We seek the strain along [100] under uniaxial stress for which the calculated volume per atom of La2MgTiO6 (P2_1/c) equals 12.57 Å³ within 0.01 Å³. All runs use CHGNet 0.3.0 in the chgnet package. The admissible settings are -1.6, -0.8, 0, +0.8 and +1.6 %, and no values between them are computed.

The first run, at 0 %, gives 12.51 Å³. Result so far: too low. Physical basis for the next step: stretching a crystal usually gives it more volume. Next setting: +1.6 %, giving 12.58 Å³. This meets the target of 12.57 Å³ within the tolerance. The search is complete.